# Control of mean nearest-neighbour distance in FeNiB2 (Pmn2_1) by biaxial strain in the (001) plane

For FeNiB2 (Pmn2_1), the biaxial strain in the (001) plane is varied until the calculated mean nearest-neighbour distance equals 1.937 Å within 0.001 Å. All runs use PET-MAD-S 1.6 in UPET 0.3.1. Only the following settings can be evaluated: -2.4, -1.2, 0, +1.2 and +2.4 %.

The starting point is 0 %. The result there is 1.941 Å. At this stage the result is too high. It is known that stretching a crystal usually moves its atoms apart. The search therefore moves to -1.2 %, where the value is 1.937 Å. With 1.937 Å at -1.2 %, the result lies within the tolerance, and the search is concluded after two runs.